**How the biaxial strain in the (001) plane changes the minimum direct gap of AlIn4N5 (C2/m)**

We want the minimum direct gap of AlIn4N5 (C2/m) to equal 0.93 eV, within 0.02 eV. The setting we vary is the biaxial strain in the (001) plane. Each run is a PBE+D3 calculation in CP2K 2026.2. All structures had been relaxed in advance. That relaxation used PBEsol, a different method. Only the following settings can be chosen for a run: -2, -1, 0, +1 and +2 %.

At 0 %, the first calculation yields 0.84 eV. This value is too low. One run does not tell us which way to go. So we make a second run at -2 %, which gives 1.03 eV. From the last two runs, a linear estimate gives about -0.9 %. The nearest available setting is -1 %. It yields 0.93 eV. The target is reached at -1 %. The calculated value there is 0.93 eV. We used three runs in total.